# Which biaxial strain in the (100) plane brings NbAl3Mo4 (P4/mmm) to the wanted mean nearest-neighbour distance

You wanted to know at which biaxial strain in the (100) plane NbAl3Mo4 (P4/mmm) has a mean nearest-neighbour distance of 2.6075 Å, to within 0.0010 Å. I ran r2SCAN in VASP at several settings to find out. The setup allows runs at -1.5, -1, -0.5 and 0 %, but not at any other setting.

I started at 0 %, which gave 2.6366 Å.

With the current value too high, and given that stretching a crystal usually moves its atoms apart, the sensible next step was -1 %. It produced 2.6171 Å.

Going by a straight line through the last two points, about -1.49 % should hit the target. The nearest setting, -1.5 %, gave 2.6075 Å.

This lands close enough to the target of 2.6075 Å, and the search ended after three runs.

I have put every run mentioned above into the table below, listed in the order they were carried out.

| strain (%) | mean nearest-neighbour distance (Å) |
|---|---|
| 0 | 2.6366 |
| -1 | 2.6171 |
| -1.5 | 2.6075 |